The task was to set the biaxial strain in the (100) plane so that Ni2SiGe (P2_1/m) had a strain normal to the plane of 1.073 %, within 0.200 %. Calculations with PBEsol in SIESTA 5.4.2 answered it. We could run the calculations at -1.6, -0.8, +0.8 and +1.6 % and at no other settings.

The search began at +0.8 %, which gave -0.783 %. The current value was too low. The next step followed from the fact that a crystal that is stretched in a plane usually gets thinner across it. We chose -0.8 %. It gave 1.033 %. That met the tolerance. The search was over after two runs.